The task is to find the strain along [001] under uniaxial stress at which Sb2Se3 (Pnma) has a density of 5.800 g/cm³, within 0.005 g/cm³, using r2SCAN+D3(BJ) in the unnamed code. Calculations are available only at -2, -1, 0, +1 and +2 %.

At +1 %, the first run gives 5.733 g/cm³. The value so far is too low. Since stretching a crystal usually lowers its density, the next setting is 0 %, which gives 5.758 g/cm³. A straight line through the last two runs reaches the target at about -1.7 %. The nearest available setting, -2 %, gives 5.801 g/cm³. That lies close enough to the target of 5.800 g/cm³, and the search stops here.